### Finding the pressure that gives CdS (zinc blende) the wanted mean nearest-neighbour distance

For CdS (zinc blende), the mean nearest-neighbour distance should come to 2.5010 Å, within 0.0040 Å, and the task is to find the pressure that does this. Calculations are made with PBEsol in VASP 6.6.1. The setup allows runs at 0, 2, 4, 6 and 8 GPa, with no settings in between or beyond these.

First run: at 0 GPa, the value is 2.5257 Å. So far the result is too high. It is known that pressure usually brings the atoms closer together. That points to 4 GPa as the next setting, and it gives 2.4784 Å. The straight line through the two latest points crosses the target at roughly 2.1 GPa. At 2 GPa, the nearest setting, the value is 2.5006 Å. The result is within the tolerance, so no further runs are needed. The search took three runs in total.